Among 14 crystals that contain germanium, the task is to find a crystal whose formation energy is -0.510 eV/atom to within 0.100 eV/atom. The formation energy is calculated with LDA, in GPAW, candidate by candidate. Earlier calculations supply the volume per atom for the candidates, tabulated here.

```
candidate            volume per atom (Å³)
Ga2Ge2Se5 (P-3m1)                   20.74
TiCo6Si2Ge4 (P-6m2)                 11.85
GeSb2Te2Se2 (I-4m2)                 26.75
Pd2Pt2Si3Ge (Pm)                    14.78
ScTaGe2O6 (Fm-3m)                   12.28
SiGe2 (I4/mmm)                      16.94
Hf2GeN4 (P2_1/m)                    14.23
Ge3C (P-3m1)                        17.97
MgGeN2 (P3m1)                       11.68
CeCu2Ge2 (I4/mmm)                   16.47
Ge3Pb (P-4m2)                       26.15
Cs2Ge2I3Br3 (Cm)                    35.24
In2SiGeO7 (Cm)                      12.07
SiGePb2O8 (C2/m)                    10.91
```

In crystals that contain germanium, as earlier results show, a higher formation energy mostly accompanies a larger volume per atom. The search uses this as a guide. Starting with Hf2GeN4, the calculated formation energy is -1.230 eV/atom. The last result is too low, so a crystal with a larger volume per atom comes next: Ge3C, at 17.97 Å³. It gives 1.047 eV/atom. By a linear estimate, the target corresponds to a volume per atom of about 15.41 Å³. Of the remaining candidates, Pd2Pt2Si3Ge is closest at 14.78 Å³. Its result is -0.645 eV/atom. The straight line through the two latest results meets the target at a volume per atom near 15.03 Å³. The next candidate, CeCu2Ge2 (16.47 Å³), returns -0.517 eV/atom. The result for CeCu2Ge2, -0.517 eV/atom, meets the target of -0.510 eV/atom.